We determine the strain along [11-20] under uniaxial stress at which the volume per atom of CoCu (R-3m) reaches 11.396 Å³ to within 0.007 Å³, using MACE-MPA-0 calculations in MACE. The search is restricted to the discrete settings -1.5, -0.75, 0, +0.75 and +1.5 %.

Starting at 0 %, we obtain 11.448 Å³. The present value is too high. Because stretching a crystal usually gives it more volume, the appropriate next setting is -1.5 %, and this yields 11.382 Å³. As the target is enclosed by the runs at -1.5 % and 0 %, we proceed to -0.75 %, between them, and obtain 11.416 Å³. Neither of the neighbouring settings -1.5 % and -0.75 % reproduces 11.396 Å³ within the tolerance, although their results lie on either side of it. The closest value, 11.382 Å³, is that of -1.5 %. A linear estimate between the two places the target at about -1.19 %.

The runs described above are listed below in the order in which they were carried out.

```
strain (%)  volume per atom (Å³)
0                         11.448
-1.5                      11.382
-0.75                     11.416
```